The task: find, among 13 crystals of space group P-4m2 that contain arsenic, a crystal whose band gap comes within 0.07 eV of 0.56 eV. The unnamed code computes one candidate after the other with r2SCAN.

For each candidate, the table lists the mean atomic mass, which is known beforehand.

| candidate | mean atomic mass (u) |
|---|---|
| Al3AuAs2Se2 | 73 |
| Nb5VAs2 | 83 |
| GaInAsP | 73 |
| Ga3AlAs4 | 67 |
| Ni2AsBr | 68 |
| LiAl3As2Se2 | 49 |
| ZrTiCo2As2 | 68 |
| Al2Ga2As3P | 56 |
| B2AsN | 28 |
| GaIn3Sb2As2 | 101 |
| Al3AsP2 | 36 |
| GaIn3As2P2 | 78 |
| Sc3AgAs2Se2 | 69 |

For crystals of space group P-4m2 that contain arsenic, earlier results link the two properties in opposite directions: where the mean atomic mass is higher, the band gap is mostly smaller. That pattern steers the search.

The search starts with Nb5VAs2. Its band gap is 0.00 eV. Too low. We turn to ZrTiCo2As2, whose mean atomic mass is lower at 68 u, and obtain 1.25 eV. On a straight line, the target sits at a mean atomic mass around 76 u. We pick GaIn3As2P2, whose mean atomic mass of 78 u comes closest, and obtain 0.64 eV. Here the trail runs out. To reach 0.56 eV, the crystal should have a mean atomic mass between 78 u and 83 u, judging by the results so far and the rule that steers the search. None of the remaining candidates lies in that range. The nearest result comes from GaIn3As2P2, which reaches 0.64 eV.